For Zn2SeS (P3m1), the strain along [0001] under uniaxial stress is varied until the calculated band gap equals 2.71 eV within 0.01 eV. All runs use HSE06@PBE in GPAW. Structural relaxation was done separately, with PBEsol, before the properties were calculated. Calculations are available only at the settings -2.25, -1.5, -0.75 and 0 %.

A first calculation at -2.25 % gives a value of 2.75 eV. First run: extreme setting, value too high. Only the settings on one side remain, so -0.75 % comes next. Result: 2.67 eV. The last two results, joined by a straight line, point to about -1.50 %. Since the nearest available setting is -1.5 %, the next run is made there. It gives 2.71 eV. The result falls within the tolerance, which ends the search after three runs.